The minimum direct gap of WTeS (P-3m1) as a function of biaxial strain in the (0001) plane

In this example, runs with G0W0@PBE in ABINIT 10.8.3 are made at different settings of biaxial strain in the (0001) plane until the minimum direct gap of WTeS (P-3m1) lies within 0.005 eV of 1.939 eV. The crystal structures were relaxed beforehand with PBE+D3(BJ). Only the settings -2.25, -1.5, -0.75 and 0 % can be computed.

We begin at -1.5 %, which yields 1.879 eV.

The target is higher than this. A second run, at -2.25 %, is needed to see in which direction to proceed, and it gives 1.831 eV.

A straight line through the last two runs reaches the target at about -0.56 %. The nearest available setting is -0.75 %, which gives 1.886 eV.

Continuing in the same direction, the next run is at 0 %, giving 1.940 eV.

This agrees with the target of 1.939 eV to within the tolerance, which ends the search after four runs.